For LuYO3 (P3m1), the question is at which strain along [0001] under uniaxial stress the density reaches 7.99 g/cm³, within 0.01 g/cm³. Calculations with PBEsol in CP2K answer it one run at a time. Only the following settings can be computed: 0, +0.8, +1.6 and +2.4 %.

The search opens at 0 %, with a result of 8.02 g/cm³. With the current result too high, physics offers a clear hint: stretching a crystal usually lowers its density. Following that hint, the search moves to +0.8 %, which gives 7.99 g/cm³. The value now falls within the accepted range around the target, so the search is complete after two runs.